## Screening crystals of space group P4/nmm for a target formation energy

This section searches 9 crystals of space group P4/nmm for one with a formation energy of -2.177 eV/atom, within 0.070 eV/atom, calculating one candidate at a time with PET-MAD-S 1.6+D3(BJ) in UPET 0.3.1. Earlier calculations give the following values of mean nearest-neighbour distance for the candidates.

| candidate | mean nearest-neighbour distance (Å) |
|---|---|
| BaLiTeF | 2.71 |
| CaSnF4 | 2.21 |
| KAgTe | 3.10 |
| YScN2 | 2.24 |
| CaBiS2F | 2.50 |
| BaAgTeF | 2.77 |
| NaAgCl2 | 2.76 |
| CaGeF4 | 2.11 |
| CaPbF4 | 2.27 |

For crystals of space group P4/nmm, earlier results point to a trend: a larger mean nearest-neighbour distance mostly comes with a higher formation energy. The choice of candidates follows it.

The search begins with KAgTe, which gives -0.761 eV/atom. For BaLiTeF, chosen for its smaller mean nearest-neighbour distance of 2.71 Å after a result that was too high, the calculation gives -2.659 eV/atom. The last two results, joined by a straight line, point to a mean nearest-neighbour distance of about 2.81 Å. Taking BaAgTeF (2.77 Å), the closest remaining, gives -2.242 eV/atom. This is the crystal that was looked for, and the search ends here.